Calculations with r2SCAN+D3(BJ) in GPAW were run to find the pressure that brought the change in volume per atom of Mg2Si (antifluorite) to -8.0 % within 0.3 %. Runs were possible only at 1.5, 3, 4.5 and 6 GPa.

The first run, at 3 GPa, gave -4.4 %.

The result exceeded the target, and a single run did not show which way to go. A second run at 4.5 GPa gave -6.3 %.

By linear estimate from the two latest runs, the target lay near 5.8 GPa. The next run used 6 GPa and gave -8.1 %.

This satisfied the target value, -8.0 %, within the tolerance. The search was stopped after three runs.